The question here is which of 9 crystals that contain mercury has an effective electron mass of 0.215 mₑ, within 0.010 mₑ. The effective electron mass is calculated with mBJ in VASP, one candidate at a time. The crystal structures had been relaxed beforehand with PBEsol. We begin from the minimum direct gap of each candidate, known from earlier calculations and shown in the table below.

| candidate | minimum direct gap (eV) |
|---|---|
| HgPbSeS (P3m1) | 1.294 |
| Cd2HgSe3 (I-4m2) | 1.223 |
| MgZnHgS3 (P3m1) | 2.010 |
| MgZn3Hg2S6 (Cm) | 2.147 |
| TiHgO3 (R-3c) | 2.714 |
| Zn3Hg2SeS4 (Imm2) | 1.717 |
| Mg2HgO3 (P-3m1) | 2.283 |
| Cd3Hg3SeS5 (Cm) | 1.194 |
| ZnHgSe2 (P3m1) | 1.013 |

Earlier results for crystals that contain mercury show that those with a larger minimum direct gap mostly have a larger effective electron mass. This guides the choice of the next candidate.

The search opens with MgZnHgS3, whose effective electron mass is 0.283 mₑ. The result is too high. Following the rule of thumb, we pick Zn3Hg2SeS4, which has a smaller minimum direct gap of 1.717 eV, and obtain 0.211 mₑ. This is the crystal we wanted, and the search ended after two runs.